The question here is at which biaxial strain in the (100) plane the mean nearest-neighbour distance of Al6FeMo (C2/m) reaches 2.641 Å, within 0.003 Å, and calculations with LDA in CP2K 2026.2 are used to answer it. The calculations, however, can be carried out only at the settings -2.4, -1.2, 0, +1.2 and +2.4 %, and the answer must therefore be sought among these values.

At 0 %, the starting point, the result is 2.607 Å. It is known that stretching a crystal usually moves its atoms apart. With the current value too low, this fixes the side on which the search must continue, and the run with +1.2 % returned 2.631 Å. This is closer, though not yet close enough, so we continue in the same direction to +2.4 %, where the result is 2.647 Å. Between +1.2 % and +2.4 % there is no further setting to try, and neither of them brings the result within the tolerance of the target. The closest approach is that of +2.4 %, which gives 2.647 Å. If the result varied linearly between the two, it would reach 2.641 Å at about +2.0 %.